**Minimum direct gap of GaSe (single layer) as a function of biaxial strain in its plane**

The search determines the biaxial strain in its plane at which the minimum direct gap of GaSe (single layer) reaches 1.880 eV to within 0.030 eV, using PBEsol calculations in VASP. Results are available solely for 0, +0.75, +1.5 and +2.25 %.

Run one, at 0 %, gives 2.216 eV. The next run uses +1.5 % and gives 1.873 eV. It lies on the only remaining side, because the first run, at an extreme setting, was too high.

The target of 1.880 eV is thus met within the tolerance. The exact target of 1.880 eV corresponds, by interpolation, to about +1.469 %.